Using GPAW 26.7.0 with LDA, we search for the pressure that brings the lattice parameter a of YAlO3 (cubic perovskite) to 3.6125 Å within 0.0050 Å. The accessible settings are restricted to 0, 5, 10, 15 and 20 GPa.

The first run, at 0 GPa, gives 3.6479 Å. With the value too high, the next step follows from physics: pressure usually shortens the lattice parameters. Hence 5 GPa, giving 3.6228 Å.

The direction is right, the step too small. At 10 GPa, further on, the result is 3.5998 Å. No setting meets the target of 3.6125 Å. It lies between the results for the neighbours 5 GPa and 10 GPa, both outside tolerance. 5 GPa comes closest, at 3.6228 Å, and a straight line between the two gives about 7.2 GPa.